## Selecting a crystal from films that contain oxygen by its electron affinity

Which of 12 films that contain oxygen has an electron affinity of 4.38 eV, within 0.10 eV? We calculate the electron affinity one candidate at a time with WC in GPAW 26.7.0. All structures had previously been relaxed with PBEsol, a different method from the one used for the properties.

Earlier calculations provide the band gap for every candidate, as summarised below.

```json
[
  {"candidate": "BaSnPbO4(001)", "crystal structure": "–", "film": "13 Å, Pb at the surface", "band gap (eV)": 2.3},
  {"candidate": "GeSnO4(010)", "crystal structure": "Cmmm", "film": "9.8 Å", "band gap (eV)": 0.8},
  {"candidate": "SiO2(001)", "crystal structure": "P4_12_12", "film": "7.0 Å", "band gap (eV)": 3.7},
  {"candidate": "Ba2SnO4(001)", "crystal structure": "–", "film": "13 Å, Ba at the surface", "band gap (eV)": 2.5},
  {"candidate": "Na3PS3O(001)", "crystal structure": "–", "film": "14 Å, O at the surface", "band gap (eV)": 2.4},
  {"candidate": "HfTiO4(100)", "crystal structure": "Pmma", "film": "5.8 Å", "band gap (eV)": 2.2},
  {"candidate": "Zr3Hf2O10(110)", "crystal structure": "–", "film": "7 Å, Hf at the surface", "band gap (eV)": 3.3},
  {"candidate": "ScAuO2(10-10)", "crystal structure": "P6_3/mmc", "film": "5.6 Å", "band gap (eV)": 2.5},
  {"candidate": "Zr3W2O10(110)", "crystal structure": "–", "film": "7 Å, W at the surface", "band gap (eV)": 0.2},
  {"candidate": "AgAsO2(001)", "crystal structure": "C2", "film": "6.3 Å", "band gap (eV)": 2.2},
  {"candidate": "Ta2O5(010)", "crystal structure": "Cmmm", "film": "19.5 Å", "band gap (eV)": 0.7},
  {"candidate": "SiGeN2O(100)", "crystal structure": "P2_1", "film": "9.6 Å", "band gap (eV)": 3.0}
]
```

For films that contain oxygen, earlier results indicate that the electron affinity is mostly smaller where the band gap is larger, and the search made use of this.

We begin with GeSnO4(010), which gives 6.25 eV. Since the result lies above the target, we turn to a crystal with a larger band gap, namely BaSnPbO4(001) (2.3 eV), which yields 2.85 eV. This is too low, so a crystal with a smaller band gap comes next: HfTiO4(100), whose band gap is 2.2 eV. It gives 4.42 eV. This crystal therefore meets the target of 4.38 eV, which completes the search after three runs.